Setting the formation energy of GaN (P4_2/mnm) by way of the share of Ga replaced by Al

The aim is to find the share of Ga replaced by Al at which GaN (P4_2/mnm) has a formation energy of -0.531 eV/atom, to within 0.050 eV/atom. The runs use HSE06 in the unnamed code. Calculations can be done at 0, 25, 50, 75 and 100 % and at no other setting.

A first run at 25 % comes out at -0.745 eV/atom. The value is below the target. To see which way the setting acts, we try 75 % and get -1.229 eV/atom.

The linear estimate from the last two runs is about 3 %. The closest available setting is 0 %, and it gives -0.507 eV/atom. That meets the target. At 0 %, the value is -0.507 eV/atom, and the search took three runs.